At which strain along the line at right angles to a shortest lattice vector under uniaxial stress does the mean nearest-neighbour distance of GaS (single layer) come to 2.351 Å within 0.001 Å? This was determined from a series of PBE calculations performed with VASP 6.6.1. Runs are available at -0.8, 0, +0.8 and +1.6 % and at no other settings.

We began at 0 %, which yields 2.358 Å.

Because stretching a crystal usually moves its atoms apart, a result that is too high points towards -0.8 %. The calculation at that setting gives 2.351 Å. With the target of 2.351 Å now matched within the tolerance, the search ends after two runs.